**Choosing the strain along [0001] under uniaxial stress for a target volume per atom in HfTaAlC (P-3m1)**

Our goal here: a volume per atom of 15.32 Å³ for HfTaAlC (P-3m1), within 0.01 Å³, by choosing the right strain along [0001] under uniaxial stress. All runs are done with PET-MAD-S 1.6 in UPET. You can pick from -2.4, -1.2, 0, +1.2 and +2.4 %, and no other settings are possible for the runs.

Starting at +2.4 %, we obtain 15.43 Å³. A value that is too high has to be corrected, and because stretching a crystal usually gives it more volume, the correction means going to +1.2 %. That run gives 15.35 Å³. Still short of the target, though moving the right way. At 0 %, further along, the result is 15.28 Å³. The target of 15.32 Å³ lies between the results for the neighbouring settings 0 % and +1.2 %, but neither result is within the tolerance. The closer of the two is +1.2 %, with 15.35 Å³. A straight line between the two results reaches 15.32 Å³ at about +0.7 %.